**Control of the density of NbVO4 (Cmmm) by way of the biaxial strain in the (010) plane**

The task is to determine the biaxial strain in the (010) plane that brings the density of NbVO4 (Cmmm) to 5.219 g/cm³ ± 0.020 g/cm³, by calculations with PBEsol in Quantum ESPRESSO. No setting other than 0, +1, +2 and +3 % is available for a run.

Starting at 0 %, the calculation returns 5.342 g/cm³.

The current result is too high, and stretching a crystal usually lowers its density. This points to +1 % as the next setting. The run there gives 5.261 g/cm³.

The last step went the right way but not far enough. The next run, at +2 %, gives 5.182 g/cm³.

No setting meets the tolerance. The target of 5.219 g/cm³ lies between the results for +1 % and +2 %, which are neighbouring settings, but neither result is close enough. The closer is +2 %, with 5.182 g/cm³. A straight line between the two results reaches the target at about +1.5 %.